To find at which biaxial strain in the (110) plane the mean nearest-neighbour distance of MnFeNiPt (P4mm) comes to 2.508 Å, within 0.003 Å, we ran calculations with PBEsol in VASP. Calculations can be run only at the following settings: -2.4, -1.6, -0.8 and 0 %.

The first run, at 0 %, gives 2.527 Å. With the result too high, the choice of the next setting follows from the fact that stretching a crystal usually moves its atoms apart. Running −1.6 % gives 2.485 Å.

Drawing a straight line through the last two results gives about −0.72 % for the target. The closest setting that can be run is −0.8 %. It gives 2.506 Å. The value falls within the tolerance of the target, which completes the search in three runs.

For reference, all runs are collected in the following table in the order they were made.

```
strain (%),mean nearest-neighbour distance (Å)
0,2.527
-1.6,2.485
-0.8,2.506
```